Setting the band gap of ZrHfO4 (P-4m2) by varying the biaxial strain in the (001) plane

The question is which biaxial strain in the (001) plane gives ZrHfO4 (P-4m2) a band gap of 4.517 eV, with a tolerance of 0.010 eV. PBE calculations in CP2K settle it. The available settings are -3, -2, -1 and 0 %. No other setting can be run.

Starting at 0 %, the result is 4.343 eV. Since the first run already used an end setting and fell short, the remaining candidates all lie on one side of it. Of these, -2 % was tried next and gave 4.522 eV.

This is within the tolerance. The search is complete after two runs. Between the runs, interpolation puts exactly 4.517 eV at about -1.94 %.